The ionisation energy of films that contain tellurium and a search for a set value

Which of 12 films that contain tellurium has an ionisation energy of 4.85 eV, within 0.04 eV? The ionisation energy is calculated with LDA in SIESTA, one candidate at a time. All calculations start from structures that had been relaxed with PBEsol.

The band gap of every candidate is already known from earlier calculations. The table lists these values.

| candidate | crystal structure | film | band gap (eV) |
|---|---|---|---|
| GaTlTe2(101) | I4/mcm | 5.3 Å | 0.7 |
| PbTe(001) | rock salt | 12.9 Å | 1.0 |
| Zn3Hg2Te5(100) | I-4m2 | 8.8 Å | 1.2 |
| Zn4TeSe2S(11-20) | P3m1 | 8.0 Å | 2.2 |
| Al2TeC(11-20) | R3m | 9.0 Å | 0.4 |
| MgCd3Te4(11-20) | R3m | 9.2 Å | 1.7 |
| Ge2TeS(010) | Cm | 6.0 Å | 0.6 |
| Mg5TeS4(100) | I-4m2 | 4.1 Å | 1.3 |
| Hg4TeSeS2(010) | Cm | 6.5 Å | 1.1 |
| Pb5Te2S3(11-20) | R-3m | 8.6 Å | 1.0 |
| MnZnCdTe3(010) | Imm2 | 4.4 Å | 0.5 |
| Hg3Te2Se(11-20) | P3m1 | 9.0 Å | 0.9 |

Earlier results for films that contain tellurium show that those with a larger band gap mostly have a higher ionisation energy. This guides the choice of the next candidate.

The calculation for Hg3Te2Se(11-20), the first candidate, gives 5.20 eV.

The value exceeds the target. A crystal with a smaller band gap is next, Al2TeC(11-20) with 0.4 eV, and it gives 4.45 eV.

The linear estimate from the last two results places the target near a band gap of 0.7 eV. The closest candidate left is GaTlTe2(101) (0.7 eV), which yields 5.02 eV.

A straight line through the last two points reaches the target at a band gap near 0.6 eV. Closest among the rest is Ge2TeS(010), with 0.6 eV, giving 4.97 eV.

Above the target: the next choice is MnZnCdTe3(010), with a smaller band gap of 0.5 eV, giving 4.88 eV.

This is the crystal sought. It was found after five runs.